We look for the share of Cs replaced by Rb that gives Cs4Au7Sn2 (R-3m) a lattice parameter a of 6.859 Å, to within 0.004 Å, using r2SCAN in VASP. The setup allows runs at 0, 25, 50, 75 and 100 % and at no other settings.

We begin with 0 %, which yields 6.931 Å. The value from the first run, at an end of the range, is too high. The search therefore continues on the remaining side with 25 %, and the result is 6.921 Å. Still short of the target after a step in the right direction. A run further on, at 50 %, gives 6.897 Å. A straight line through the last two runs reaches the target at about 90 %. The nearest available setting is 100 %, and it gives 6.858 Å. That is within the tolerance. The search takes four runs in total.